## A crystal with a target volume per atom among crystals of space group Cm

A volume per atom of 34.67 Å³, within 0.90 Å³, is the target. The 10 candidates are crystals of space group Cm, and each is calculated individually with PBE in VASP. The following table lists the mean atomic mass, which is known for every candidate.

```
candidate,mean atomic mass (u)
Si5Sn3,62
ZrSiN2O,33
AlGa2InO6,38
MnAuSi,93
BaSr3I4O2,94
CdSn3O4,67
ZnCdHg3Te4Se,137
Sc2AlGaN4,30
Ga5AsN4,48
AlGa3SbAs3,73
```

Earlier results for crystals of space group Cm point to a relation between mean atomic mass and volume per atom. A higher mean atomic mass mostly comes with a larger volume per atom. The search is guided by this relation.

The first candidate is AlGa3SbAs3. Its volume per atom comes out as 25.26 Å³. Since the result is too low, BaSr3I4O2 is chosen next for its higher mean atomic mass of 94 u. It yields 34.32 Å³. With this result, the target of 34.67 Å³ is met within the tolerance. The crystal sought has thus been found.